This section identifies which of 8 crystals of space group P6_3/mmc has a density of states near the Fermi level of 0.6 states/eV per atom, within 0.1 states/eV per atom. The density of states near the Fermi level is calculated for one candidate at a time with WC in Quantum ESPRESSO. A relaxation with r2SCAN preceded these calculations and supplied the crystal structures.

For each candidate, the mean atomic mass is available in advance:

| candidate | mean atomic mass (u) |
|---|---|
| Pt2Si | 139.4 |
| Au3Sn | 177.4 |
| Sn | 118.7 |
| Sc2Al | 39.0 |
| Ru2Si | 76.7 |
| Ba3LiN | 86.6 |
| Sc2Ga | 53.2 |
| Co2Si | 48.7 |

The choice of candidates rests on a trend seen in earlier results for crystals of space group P6_3/mmc, where a higher mean atomic mass mostly comes with a lower density of states near the Fermi level.

The search begins with Sn, whose density of states near the Fermi level comes out as 0.1 states/eV per atom. A result below the target calls for a crystal with a lower mean atomic mass. The next candidate, Ru2Si (76.7 u), gives 1.3 states/eV per atom. By a linear estimate, the target corresponds to a mean atomic mass of about 101.2 u. Ba3LiN, whose mean atomic mass of 86.6 u is nearest among the remaining candidates, yields 0.8 states/eV per atom. The search ended without a match. The results so far and the rule that guided the search place the wanted crystal at a mean atomic mass between 86.6 u and 118.7 u, but none of the untried candidates lies in that range. The closest result was that of Ba3LiN, at 0.8 states/eV per atom.